Here the biaxial strain in the (001) plane is varied until the calculated density of CsLiH4SO5 (Cm) lies within 0.009 g/cm³ of 2.624 g/cm³. All runs use PBE in VASP 6.6.1. No runs can be made between the listed settings, which are -3, -1.5, 0, +1.5 and +3 %.

Starting at +3 %, the workflow obtains 2.580 g/cm³.

The latest result is too low. The next setting is taken from the side indicated by the fact that stretching a crystal usually lowers its density, so the search proceeds to 0 %, where the value is 2.670 g/cm³.

From the last two points, a linear estimate places the target at roughly +1.5 %. The run at +1.5 %, the closest setting on offer, returns 2.625 g/cm³.

The result is within the tolerance, so the workflow accepts it and stops the search.

Taken together, the runs described in this section are summarised below in the order in which they were made.

| strain (%) | density (g/cm³) |
|---|---|
| 3 | 2.580 |
| 0 | 2.670 |
| 1.5 | 2.625 |